### Search over share of Zn replaced by Mg for a target density in ZnO (rock salt)

The task was to find the share of Zn replaced by Mg at which the density of ZnO (rock salt) reached 3.70 g/cm³, within 0.20 g/cm³. This was determined with r2SCAN calculations in the unnamed plane-wave code. Runs were restricted to 0, 25, 50, 75 and 100 %.

Run one was done at 25 % and gave 6.14 g/cm³. Too high. A further run at 75 % was made to establish the direction and returned 4.46 g/cm³. By linear estimate from the two latest runs, the target lay near 98 %. The next run used 100 % and gave 3.60 g/cm³. The result met the target of 3.70 g/cm³ within the tolerance, so no further runs were made.